# The pressure at which BN (zinc blende) reaches a target density

The aim was to find the pressure that brings the density of BN (zinc blende) to 3.560 g/cm³, within 0.009 g/cm³. The calculations used PBEsol in Quantum ESPRESSO 7.5. Calculations are available only at 0, 5, 10 and 20 GPa.

A first calculation at 0 GPa yielded 3.511 g/cm³.

So far the result is too low. It is known that pressure raises the density. The search therefore moves to 5 GPa. There the value is 3.556 g/cm³. This lies within the tolerance of the target value. No further runs are needed.